# A survey of chlorine-doped crystals for a chosen maximum gap near the Fermi level

The question here is which of 12 chlorine-doped crystals has a maximum gap near the Fermi level of 3.463 eV, within 0.100 eV, with the maximum gap near the Fermi level calculated for one candidate at a time at the LDA level in VASP.

The table below lists the distance to the site's neighbours of each candidate, taken from earlier calculations.

```
candidate  crystal structure                      defect  mean distance to neighbours (Å)
ZrHfTi2O8               Cmm2  Cl-doped, cell of 24 atoms                             2.45
BaSnO3      cubic perovskite  Cl-doped, cell of 40 atoms                             2.37
Zn4SeS3                 P3m1  Cl-doped, cell of 32 atoms                             2.52
ZnS                      R3m  Cl-doped, cell of 24 atoms                             2.49
Mg2TiO4               P4_122  Cl-doped, cell of 28 atoms                             2.41
Mg4Se3S                  R3m  Cl-doped, cell of 32 atoms                             2.61
Na2SiO3               Cmc2_1  Cl-doped, cell of 36 atoms                             2.26
IrSbS                 Pmn2_1  Cl-doped, cell of 24 atoms                             2.58
La3YO6                  P3m1  Cl-doped, cell of 30 atoms                             2.89
Li2Si2O5                Ccc2  Cl-doped, cell of 36 atoms                             2.22
MgSiO3                  C2/m  Cl-doped, cell of 30 atoms                             2.32
CsAlO2                 Fd-3m  Cl-doped, cell of 32 atoms                             2.31
```

Since earlier results for chlorine-doped crystals show that those with a larger distance to the site's neighbours mostly have a smaller maximum gap near the Fermi level, the distance to the site's neighbours of each candidate offered a guide to where its maximum gap near the Fermi level would lie.

Calculated first, Cl-doped CsAlO2 has a maximum gap near the Fermi level of 4.204 eV. Because the last value is too high, Cl-doped Mg2TiO4 is chosen next for its larger distance to the site's neighbours of 2.41 Å, yielding 3.440 eV. As this result meets the target within the tolerance, this crystal is the one being looked for, and the search was complete after two runs.